Finding the biaxial strain in the (110) plane that gives TiN (rock salt) the Fermi velocity we want

Which biaxial strain in the (110) plane gives TiN (rock salt) a Fermi velocity of 7.40 ×10⁵ m/s, to within 0.02 ×10⁵ m/s? We find out by calculating with LDA (VWN) in FLEUR MaX-R8.1. Before these calculations, we relax the crystal structures with a different method, PBEsol. The settings we can actually compute are -2, -1, 0, +1 and +2 %, and that is the full list.

The first run, at -1 %, gives 7.32 ×10⁵ m/s.

That lands below the target. To see which way to go, we run a second time at -2 % and get 7.40 ×10⁵ m/s.

Close enough: the result sits within the tolerance, so the search ends here.